Screening crystals that contain boron for a chosen formation energy

Among 11 crystals that contain boron, one with a formation energy of −0.671 eV/atom, within 0.100 eV/atom, is sought. Candidates are calculated one at a time with r2SCAN+D3(BJ) in the unnamed code. The volume per atom of each candidate, known from earlier calculations, is listed below.

| candidate | structure | volume per atom (Å³) |
|---|---|---|
| AlB3PN3 | Pmm2 | 11.42 |
| TaBO4 | I4_1/amd | 8.79 |
| B2AsN | Amm2 | 13.60 |
| GaAg2BSe3S | P1 | 20.61 |
| AlGa2BAs4 | Pmm2 | 24.03 |
| Al3B5N8 | P3m1 | 10.11 |
| AlBSbN | P-6m2 | 19.89 |
| GaAg2BS4 | I-4 | 18.47 |
| InB5PN5 | P3m1 | 10.55 |
| InB3N4 | Imm2 | 11.41 |
| NbBO4 | I4_1/amd | 8.82 |

The choice is guided by earlier results for crystals that contain boron, in which the formation energy is mostly higher where the volume per atom is larger. The first candidate is AlBSbN, with a formation energy of 0.303 eV/atom. Since the result is too high, B2AsN is taken next, with its smaller volume per atom of 13.60 Å³. It gives 0.074 eV/atom. Too high. Moving to a smaller volume per atom, the next candidate is Al3B5N8 (10.11 Å³), which gives −0.631 eV/atom. This crystal matches the target, and the search ends here.